**Finding the biaxial strain in the (001) plane that gives ZnS (zinc blende) the band gap we want**

We want the biaxial strain in the (001) plane at which the band gap of ZnS (zinc blende) reaches 2.670 eV, within 0.020 eV, and we find it with r2SCAN calculations in VASP 6.6.1. Here the calculations cover -1.2, 0, +1.2 and +2.4 % and no other settings.

We begin with +2.4 %, which gives 2.507 eV. Starting at an end of the range, we get a value that is too low. That leaves one direction to search in. 0 % comes next and gives 2.712 eV.

The results at 0 % and +2.4 % lie on either side of the target, so we pick +1.2 % in between and get 2.607 eV. The results for the neighbouring settings 0 % and +1.2 % straddle 2.670 eV, but neither comes within the tolerance. 0 % is the closer of the two and gives 2.712 eV. Joining the two results with a straight line, we reach 2.670 eV at about +0.5 %.